## A screen of films with (0001) faces for a given work function

We search among 13 films with (0001) faces for one with a work function of 4.9 eV. A difference of 0.1 eV is allowed. Each candidate is calculated in turn with PBEsol in VASP. Earlier calculations give the mean nearest-neighbour distance of each candidate. The table below lists them.

```json
[
  {"candidate": "Gd(0001)", "crystal structure": "hcp", "film": "8.5 Å", "mean nearest-neighbour distance (Å)": 3.45},
  {"candidate": "Au(0001)", "crystal structure": "P6_3/mmc", "film": "7.2 Å", "mean nearest-neighbour distance (Å)": 2.87},
  {"candidate": "Ti3In(0001)", "crystal structure": "P6_3/mmc", "film": "7.1 Å", "mean nearest-neighbour distance (Å)": 2.85},
  {"candidate": "Li3Ag(0001)", "crystal structure": "P6_3/mmc", "film": "7.0 Å", "mean nearest-neighbour distance (Å)": 2.74},
  {"candidate": "InC(0001)", "crystal structure": "P6_3/mmc", "film": "5.0 Å", "mean nearest-neighbour distance (Å)": 2.22},
  {"candidate": "Ir3W(0001)", "crystal structure": "P6_3/mmc", "film": "8.8 Å", "mean nearest-neighbour distance (Å)": 2.63},
  {"candidate": "Zr3Nb2(0001)", "crystal structure": "–", "film": "13 Å, Nb at the surface", "mean nearest-neighbour distance (Å)": 2.97},
  {"candidate": "Ru(0001)", "crystal structure": "hcp", "film": "12.7 Å", "mean nearest-neighbour distance (Å)": 2.59},
  {"candidate": "AgIrRu(0001)", "crystal structure": "–", "film": "13 Å, Ag at the surface", "mean nearest-neighbour distance (Å)": 2.66},
  {"candidate": "Cd(0001)", "crystal structure": "hcp", "film": "16.9 Å", "mean nearest-neighbour distance (Å)": 2.94},
  {"candidate": "NbSi2(0001)", "crystal structure": "P6_422", "film": "4.4 Å", "mean nearest-neighbour distance (Å)": 2.56},
  {"candidate": "Pb(0001)", "crystal structure": "hcp", "film": "17.9 Å", "mean nearest-neighbour distance (Å)": 3.42},
  {"candidate": "Cu(0001)", "crystal structure": "P6_3/mmc", "film": "14.5 Å", "mean nearest-neighbour distance (Å)": 2.51}
]
```

For films with (0001) faces, earlier results link mean nearest-neighbour distance and work function. Where the mean nearest-neighbour distance is larger, the work function is mostly smaller. This helps us pick candidates. First we calculate Ti3In(0001). Its work function is 4.3 eV. The value is below the target. Next comes Cu(0001), whose mean nearest-neighbour distance is smaller at 2.51 Å. The result is 4.9 eV. This crystal meets the target of 4.9 eV. The search ends after two runs.